Which of 9 films that contain titanium has a density of states near the Fermi level of 0.762 states/eV per atom, within 0.040 states/eV per atom? The density of states near the Fermi level is calculated with r2SCAN+SOC in the unnamed code, one candidate at a time.

Each candidate's mean nearest-neighbour distance, known from earlier calculations, is shown in the table.

| candidate | crystal structure | film | mean nearest-neighbour distance (Å) |
|---|---|---|---|
| Ti2ReWSi2(10-10) | – | 8 Å, W at the surface | 2.49 |
| HfTi4N4(001) | I4/m | 8.4 Å | 2.05 |
| Hf2TiCN2(001) | I4/mmm | 13.7 Å | 2.18 |
| TiMo8(100) | I4/mmm | 9.4 Å | 2.61 |
| TiRu2Si(110) | Heusler | 14.7 Å | 2.55 |
| Ti2ReMoSi2(10-10) | – | 8 Å, Mo at the surface | 2.48 |
| TiReSi(10-10) | – | 8 Å, Re at the surface | 2.48 |
| Ti3Sn(10-11) | P6_3/mmc | 6.9 Å | 2.71 |
| TiMo(010) | Cmmm | 4.7 Å | 2.63 |

For films that contain titanium, a larger mean nearest-neighbour distance has mostly gone with a higher density of states near the Fermi level in earlier results. The choice is guided by that.

A first calculation, for TiReSi(10-10), returns 0.702 states/eV per atom. That is too low, so a crystal with a larger mean nearest-neighbour distance is next: Ti2ReWSi2(10-10), whose mean nearest-neighbour distance is 2.49 Å. It gives 0.786 states/eV per atom. That matches the target of 0.762 states/eV per atom, so this is the crystal the search was looking for. Total: two runs.